Tuning the transverse speed of sound of Li2ZrN2 (P-3m1) by biaxial strain in the (0001) plane

Calculations with PBEsol, carried out in Quantum ESPRESSO 7.5, are used to find the biaxial strain in the (0001) plane at which Li2ZrN2 (P-3m1) has a transverse speed of sound of 5.23 km/s, to within 0.01 km/s. At settings other than -1.6, -0.8, 0, +0.8 and +1.6 %, no runs could be done.

The first run, at -0.8 %, gives 5.21 km/s. The result falls short of the target, and one run alone does not show which way the setting should change. A second run at -1.6 % gives 5.23 km/s. Since this value satisfies the tolerance, the search terminates after two runs.